Using UPET with PET-MAD-S 1.6, we locate the biaxial strain in the (001) plane at which Zr3HfN4 (P4/mmm) reaches a volume per atom of 11.769 Å³ to within 0.050 Å³. The available settings are limited to -2.4, -1.2, 0, +1.2 and +2.4 %.

We start at 0 % and obtain 12.033 Å³.

We know that stretching a crystal usually gives it more volume. As the present value is too high, the search continues with -1.2 % and obtains 11.790 Å³. The result meets the target of 11.769 Å³ within the tolerance, so the search stops after two runs.